Which of the 13 crystals of space group P2_1/m has a mean nearest-neighbour distance within 0.0300 Å of 2.5235 Å? I calculated the candidates in turn with r2SCAN, using VASP 6.6.1. The mean atomic mass of each candidate is already known and is listed below.

```
candidate	mean atomic mass (u)
CdPb3Te2Se2	143
Si2GeN4	26
LuAlO3	50
HfTiSi2	71
Ag3PbP7	68
YIn3N4	61
SrSO3	34
LaHO2	43
CuSnO2	54
Si5Ge	36
Zr3CN2	52
Si2PbN4	46
HfTiSiGe	82
```

Among crystals of space group P2_1/m, a higher mean atomic mass has generally gone together with a larger mean nearest-neighbour distance in earlier results. The selection here is guided accordingly.

The calculation for LuAlO3, the first candidate, gives 1.9673 Å.

Too low, so HfTiSiGe was next, as its mean atomic mass of 82 u is higher. The result was 2.5648 Å.

A linear estimate from the last two results points to a mean atomic mass near 80 u. The closest remaining candidate is HfTiSi2, at 71 u, which gives 2.5238 Å.

This crystal is therefore the one that was sought.